A search among crystals of space group C2 for a given density

It is asked which of 13 crystals of space group C2 has a density of 4.25 g/cm³, within 0.20 g/cm³. The density is calculated with PBEsol in the unnamed code for one candidate at a time. The table below lists the known mean atomic mass of each candidate.

| candidate | mean atomic mass (u) |
|---|---|
| AlGa2Ag3Se6 | 80.32 |
| Cu5Sn | 72.74 |
| Si6GeSnO16 | 25.66 |
| CaCo2Si4O12 | 24.33 |
| Mg3Zn2HgO6 | 41.69 |
| Al2Ag2Se3S | 67.33 |
| TiC3O8 | 17.66 |
| Li2Al2Te3Se | 66.20 |
| ZnCd2Te3 | 112.17 |
| NaLiIn4Ag2S8 | 60.09 |
| Si6Ge7Sn | 56.83 |
| CuAuSn6Bi2 | 139.07 |
| ScInGe2O7 | 37.91 |

The selection makes use of the observation, from earlier results for crystals of space group C2, that a higher mean atomic mass is mostly accompanied by a higher density. As the first candidate, Al2Ag2Se3S is taken. Its density comes out as 4.84 g/cm³. A crystal with a lower mean atomic mass is needed because the last value is too high. The choice falls on Si6Ge7Sn (mean atomic mass 56.83 u), which gives 4.27 g/cm³. The target of 4.25 g/cm³ is met within the tolerance, and the search among the crystals ends here.